I searched 9 crystals that contain aluminium for one with a minimum direct gap of 1.008 eV, allowing 0.080 eV either way. The minimum direct gap of each candidate came from a separate PBEsol calculation in VASP 6.6.1. Previous calculations provide the mean nearest-neighbour distance of all candidates, as follows:

| candidate | structure | mean nearest-neighbour distance (Å) |
|---|---|---|
| Al2In3As5 | I-4m2 | 2.55 |
| Y2Al3N5 | R-3m | 2.16 |
| ScAlCu2O4 | P-3m1 | 1.88 |
| InAlN2 | P4/mmm | 2.20 |
| YSc3Al2O9 | P3m1 | 2.06 |
| YAl2GaN4 | Pm | 1.93 |
| Al2Ga2SbAs3 | P-4m2 | 2.49 |
| Al2CuAgTe4 | I-4 | 2.60 |
| AlAgSe2 | P6_3/mmc | 2.47 |

Among crystals that contain aluminium, a larger mean nearest-neighbour distance has mostly gone with a smaller minimum direct gap in earlier results. I used that to guide the choice.

I started with Y2Al3N5, which gives 1.474 eV. This is more than the target, which points toward a larger mean nearest-neighbour distance. InAlN2, with 2.20 Å, gives 2.414 eV. The result for InAlN2 moved away from the target, against the rule of thumb, so the mean nearest-neighbour distance is not all that counts. The search goes on. As the result is too high, Al2CuAgTe4 is calculated next, its mean nearest-neighbour distance of 2.60 Å being larger. It yields 1.058 eV. That is close enough to 1.008 eV, so the search stops with this crystal.